Goal of this search: a volume per atom of 8.831 Å³ for NiB (NiAs type), with a tolerance of 0.010 Å³. The setting varied is biaxial strain in the (0001) plane. Calculations use RPBE in Quantum ESPRESSO. The choice of settings is fixed. Calculations can be done at 0, +1, +2 and +3 %, and at no other values.

Run one is at 0 %. It yields 8.752 Å³. We know that stretching a crystal usually gives it more volume. The current value is too low. This points to +1 % as the next setting. The result is 8.832 Å³. Close enough. The target of 8.831 Å³ is reached, and the search ends after two runs.